The aim here is to find the biaxial strain in the (001) plane at which ZrHf3N2 (Amm2) has a mean nearest-neighbour distance of 2.2164 Å, within 0.0020 Å. The calculations use PET-OMAD-S in UPET 0.3.1. The available runs cover -3, -2, -1 and 0 %, and nothing in between or beyond.

We start at −2 %, which gives 2.1900 Å. So far the result is too low. We know that stretching a crystal usually moves its atoms apart, so the search moves to −1 %. That run gives 2.2049 Å. Drawing a straight line through the last two results puts the target near −0.2 %. The nearest setting we can use is 0 %, with a result of 2.2151 Å. That counts as a match for the target, and the search ends here after three runs.